# Which biaxial strain in the (001) plane gives NbFeTe4 (Pm) the required strain normal to the plane

rev-vdW-DF2 calculations in VASP 6.6.1 locate the biaxial strain in the (001) plane that gives NbFeTe4 (Pm) a strain normal to the plane of -1.325 %, within 0.300 %. We can run calculations only at -3, -1.5, +1.5 and +3 %.

At +3 %, the first run yields -2.638 %. The current result is too low, and a crystal that is stretched in a plane usually gets thinner across it. The search therefore tries +1.5 % next and obtains -1.482 %. This lies within the tolerance around the target of -1.325 %, so the search stops after two runs.